To find a density of 4.942 g/cm³, within 0.060 g/cm³, among 14 crystals that contain cadmium, we calculate the density of single candidates in turn, with PET-OMAD-S+D3(BJ) in UPET 0.3.1.

We start from the mean atomic mass of the candidates, known in advance and given in the following table.

```json
[
  {"candidate": "Zn4CdTe2Se3 (R3m)", "mean atomic mass (u)": 86.6},
  {"candidate": "Zn4CdS5 (R3m)", "mean atomic mass (u)": 53.4},
  {"candidate": "CdS (R3m)", "mean atomic mass (u)": 72.2},
  {"candidate": "CsCdCl3 (cubic perovskite)", "mean atomic mass (u)": 70.3},
  {"candidate": "ZnCdTeSe (R3m)", "mean atomic mass (u)": 96.1},
  {"candidate": "Cd2SeS (P-4m2)", "mean atomic mass (u)": 84.0},
  {"candidate": "Cd4SeS3 (P3m1)", "mean atomic mass (u)": 78.1},
  {"candidate": "MgCd5Se6 (P3m1)", "mean atomic mass (u)": 88.3},
  {"candidate": "MgZn2CdSe4 (Pm)", "mean atomic mass (u)": 72.9},
  {"candidate": "Mg2Cd2Te3Se (C2)", "mean atomic mass (u)": 91.9},
  {"candidate": "NaCdP (P6_3mc)", "mean atomic mass (u)": 55.5},
  {"candidate": "NaInCd2Se4 (I-42m)", "mean atomic mass (u)": 84.8},
  {"candidate": "Cd5TeS4 (R3m)", "mean atomic mass (u)": 81.8},
  {"candidate": "ZnCd3Se4 (Pm)", "mean atomic mass (u)": 89.8}
]
```

Among crystals that contain cadmium, a higher mean atomic mass has mostly gone together with a higher density in earlier results, and this guides our choice.

The search opens with CsCdCl3. Its density is 4.284 g/cm³. This is too low, so we turn to a crystal with a higher mean atomic mass: NaInCd2Se4, whose mean atomic mass is 84.8 u. It gives 5.011 g/cm³. By a straight-line estimate, we want a mean atomic mass of about 83.4 u. The remaining candidate closest to this is Cd2SeS, at 84.0 u, and it gives 5.449 g/cm³. The result for Cd2SeS moved away from the target, against the rule of thumb, so the mean atomic mass is not all that counts. We continue the search. Since we are above the target, we choose a crystal with a lower mean atomic mass. MgZn2CdSe4, at 72.9 u, gives 5.069 g/cm³. A linear estimate from the last two results points to a mean atomic mass of about 69.2 u. Of those left, CdS is nearest at 72.2 u. It gives 4.991 g/cm³. This crystal meets the requirement, which completes the search.